Finding the strain along [100] under uniaxial stress that gives Cu2ZnSnS4 (I-42m) the wanted volume per atom

At which strain along [100] under uniaxial stress does the volume per atom of Cu2ZnSnS4 (I-42m) reach 19.431 Å³, within 0.005 Å³? I ran PBEsol calculations in the unnamed plane-wave code to find out. The settings we could run are 0, +0.75, +1.5 and +2.25 %. Nothing in between was computed.

The first calculation, at 0 %, gives 19.404 Å³. The value so far is too low. Since stretching a crystal usually gives it more volume, the next run goes to +1.5 %, which gives 19.465 Å³. A straight line through the last two runs reaches the target at about +0.66 %. The nearest available setting is +0.75 %, which gives 19.434 Å³. That is within the tolerance, so the search stops here.